Finding the pressure at which ZnCu (CsCl type) reaches a wanted volume per atom

For ZnCu (CsCl type), we ask which pressure gives a volume per atom of 12.097 Å³, with a tolerance of 0.050 Å³, and answer it with PBE+D3 runs in CP2K 2026.2. Runs can be performed at 0, 4, 8 and 12 GPa, but not at any intermediate setting.

We start at 0 GPa, which gives 12.423 Å³. Because pressure lowers the volume per atom, a value that is too high points toward 4 GPa. That run gives 12.075 Å³. This is within the tolerance, so the search ends here after two runs.